The question is which strain along [010] under uniaxial stress gives TiVO4 (P2_1/m) a mean nearest-neighbour distance of 1.7992 Å, within 0.0010 Å. It was answered by calculations with MACE-MPA-0+D3(BJ) in MACE. Bear in mind that we can only look at -3, -2, -1 and 0 %, since those are the settings for which runs can be done here.

The search begins at 0 %, which gives 1.8187 Å. The value so far is too high. Since stretching a crystal usually moves its atoms apart, the next setting to try is −1 %, which gives 1.8078 Å. From the last two runs, a linear estimate places the target at about −1.8 %. At −2 %, the closest available setting, the result is 1.8019 Å. The direction was right, but the step fell short. The next run, at −3 %, gives 1.7986 Å. This is within the tolerance of the target, so the search stops here after four runs.

For reference, here are the runs from this entry in the order in which they were done.

```
strain (%)  mean nearest-neighbour distance (Å)
0                                        1.8187
−1                                       1.8078
−2                                       1.8019
−3                                       1.7986
```